Tuning the lattice parameter a of Ge2Sn2TeSe3 (P4/mmm) by pressure

Search for the pressure that brings the lattice parameter a of Ge2Sn2TeSe3 (P4/mmm) to 5.8932 Å, within 0.0040 Å. The values are calculated with r2SCAN in GPAW 26.7.0. Runs can be made only at 0, 0.5, 1 and 2 GPa. Settings in between cannot be run.

Start at 0 GPa. Result: 5.9024 Å.

Because pressure usually shortens the lattice parameters and the current value is too high, the next setting to try is 0.5 GPa. This yields 5.8849 Å.

No setting meets the tolerance. 0 GPa and 0.5 GPa are neighbouring settings. The target 5.8932 Å lies between their results, but neither result is close enough. The closer one is 0.5 GPa, with 5.8849 Å. A straight line between the two results reaches the target at about 0.26 GPa.